Using UPET 0.3.1 with PET-MAD-S 1.6, we calculate the formation energy of 10 crystals of space group P3m1 that contain sulfur one at a time, until one reaches -0.17 eV/atom within 0.04 eV/atom. The table below lists the mean atomic mass of each candidate, which is already known.

| candidate | mean atomic mass (u) |
|---|---|
| Cd2TeS | 96 |
| Hg3TeS2 | 132 |
| CdHg3S4 | 105 |
| MgZn2SeS2 | 50 |
| Zn2TeS | 73 |
| Mg2Cd4Se3S3 | 69 |
| Cu2SeS | 60 |
| Hg2TeS | 140 |
| SnPbSeS | 109 |
| Mg4Se3S | 46 |

In earlier results for crystals of space group P3m1 that contain sulfur, crystals whose mean atomic mass is higher mostly have a formation energy that is higher. This gives us a reasonable order in which to try the candidates.

We start the search with Mg4Se3S and obtain -1.52 eV/atom. This is too low, so we turn to a crystal with a higher mean atomic mass: Hg2TeS, whose mean atomic mass is 140 u. It gives -0.18 eV/atom. This is close enough to the target, so we have found the crystal in question.